### A survey of crystals that contain barium in search of a wanted elastic constant C13

We want to find, among 12 crystals that contain barium, one whose elastic constant C13 is 20.68 GPa to within 2.00 GPa. Each candidate is calculated in turn with PBEsol in GPAW 26.7.0. For each candidate the formation energy is already known from earlier calculations. These values are collected below.

| candidate | structure | formation energy (eV/atom) |
|---|---|---|
| BaHgAsF | P4/nmm | −1.7483 |
| BaSrZnAs2 | P3m1 | −0.7976 |
| BaMgC2O6 | R-3m | −2.2223 |
| BaPb2 | CdI2 type | −0.5115 |
| Ba2CaF6 | P-3m1 | −3.8461 |
| K2BaS2 | P-3m1 | −1.4569 |
| Ba2AsCl | R-3m | −1.7154 |
| Ba3GeSe4 | P4/mmm | −1.4697 |
| BaClF | P4/nmm | −3.3097 |
| BaPbH6 | R-3m | 0.1210 |
| Ba3As2S8 | P-3m1 | −1.1125 |
| BaSrHf2O6 | P4/mmm | −3.3887 |

Since earlier results for crystals that contain barium show that a higher formation energy mostly goes with a lower elastic constant C13, this trend serves as a guide in the search. Starting with Ba3GeSe4, we obtain 13.16 GPa. That falls short, so a crystal with a lower formation energy is next. For BaHgAsF, with a formation energy of −1.7483 eV/atom, we find 36.51 GPa. The result is too high. Following the rule of thumb, we pick Ba2AsCl, which has a higher formation energy of −1.7154 eV/atom, and obtain 19.71 GPa. This is the crystal that was sought, so the search ends here.